Using PBE in VASP 6.6.1, we search for the biaxial strain in the (10-10) plane that gives MgCdSe2 (R3m) a density of 4.296 g/cm³, within 0.004 g/cm³. At settings other than -1, -0.5, 0, +0.5 and +1 %, no runs could be done.

The first run, at -1 %, gives 4.362 g/cm³. Up to this point the value was too high. It is known that stretching a crystal usually lowers its density, so the search moved to 0 % and obtained 4.319 g/cm³.

A straight line through the last two runs reaches the target at about +0.53 %. The nearest available setting is +0.5 %, which gives 4.297 g/cm³. This is within the tolerance, so the search ended after three runs.